How the pressure can be chosen to give Si2GeO6 (C222) a required lattice parameter b

Our question concerns Si2GeO6 (C222): for which pressure is its lattice parameter b equal to 9.0042 Å, within a tolerance of 0.0300 Å? We answer it by calculation, using SevenNet 0.13.0 with SevenNet-0. In the present case, a calculation can be run at 0, 3, 6 and 12 GPa only.

Our starting point is 0 GPa, which gives 9.1155 Å. Our result is too high, and we use what is known to decide the next step. As pressure usually shortens the lattice parameters, the appropriate setting is 6 GPa. With it we obtain 8.8828 Å. A linear estimate from the last two runs places the target near 2.9 GPa. The closest setting we can use is 3 GPa, and there the result is 9.0061 Å. The value agrees with the target of 9.0042 Å within the tolerance, which concludes the search after three runs.